The task is to find the biaxial strain in the (110) plane at which Cr2FeRuN (P4/mmm) has a volume per atom of 10.27 Å³, to within 0.02 Å³. Each run uses PBEsol in VASP 6.6.1. Runs can only be done at -1, 0, +1 and +2 %. Nothing in between is available.

The first run, at +1 %, gives 10.54 Å³.

The value so far is too high. Since stretching a crystal usually gives it more volume, the next run moves to -1 %, which gives 10.27 Å³.

This lies within the tolerance, and the search ends.